# A survey of films that contain arsenic for a chosen ionisation energy

To find which of 9 films that contain arsenic reaches an ionisation energy of 5.41 eV within 0.03 eV, the candidates are calculated one after another with Quantum ESPRESSO 7.5 at the PBE level. As a starting point, the mean nearest-neighbour distance of every candidate is available from earlier calculations, and these values are given in the following table.

| candidate | crystal structure | film | mean nearest-neighbour distance (Å) |
|---|---|---|---|
| In6BiSb2AsP2(100) | – | 9 Å, Bi at the surface | 2.6689 |
| GaIn2As2P(11-20) | P3m1 | 8.4 Å | 2.5126 |
| CaCdAsCl(11-20) | P-6m2 | 9.3 Å | 2.6481 |
| In4AsP2N(11-20) | R3m | 8.2 Å | 2.4122 |
| Y4CdAs4S(11-20) | R3m | 9.0 Å | 2.6818 |
| Al3As2P(010) | Imm2 | 12.0 Å | 2.4080 |
| GaInSbAs(11-20) | R3m | 4.4 Å | 2.5620 |
| In5As2P3(100) | I-4m2 | 6.4 Å | 2.5976 |
| Al5SbAs3P(010) | Imm2 | 8.2 Å | 2.4542 |

The choice of candidates was guided by earlier results for films that contain arsenic, in which a larger mean nearest-neighbour distance is mostly accompanied by a lower ionisation energy. Beginning with In5As2P3(100), one obtains an ionisation energy of 5.01 eV. The value lies below the target, which points to a candidate whose mean nearest-neighbour distance is smaller. For GaIn2As2P(11-20), with 2.5126 Å, the result is 5.06 eV. Too low a result leads next to In4AsP2N(11-20), whose mean nearest-neighbour distance of 2.4122 Å is smaller, and the calculation gives 5.17 eV. Because the last value is too low, Al3As2P(010) is chosen next for its smaller mean nearest-neighbour distance of 2.4080 Å, yielding 5.40 eV. This crystal is therefore the one that was sought, and the search ended there.